In this example, the pressure is sought at which the bulk modulus of KF (rock salt) reaches 32.38 GPa, within 3.00 GPa. The question is answered by calculations with PET-OMAD-S in UPET 0.3.1. The choice of settings is limited, since a run can be set up only at 0, 5, 10 and 15 GPa.

At 15 GPa, the first run gives 97.13 GPa.

The first run was made at an end of the range, and the value obtained was too high. Only the settings on one side therefore remain, so 10 GPa is tried next. It gives 76.36 GPa.

If a straight line is drawn through the last two results, the target is reached at about −0.6 GPa. The run is made at the nearest available setting, 0 GPa, and gives 31.34 GPa.

The difference from the target, 32.38 GPa, is now within the tolerance, so the search can be ended.

A complete list of the runs, in the order in which they were made, is given below.

```
pressure (GPa),bulk modulus (GPa)
15,97.13
10,76.36
0,31.34
```